For HfO2 (P2_1/c), we vary the biaxial strain in the (001) plane until the strain normal to the plane matches 2.86 % to within 0.30 %, calculated with PET-OMat-S in UPET. Calculations are available only at -3, -1.5, +1.5 and +3 %.

We start at +1.5 % and obtain -1.31 %. -1.5 % is chosen next because the value is too low and a crystal that is stretched in a plane usually gets thinner across it. This run gives 1.39 %.

Drawing a straight line through the last two results points to about -3.1 %. The run at -3 %, closest to this, gives 2.82 %. The result is close enough to the target of 2.86 %, so no further runs are needed.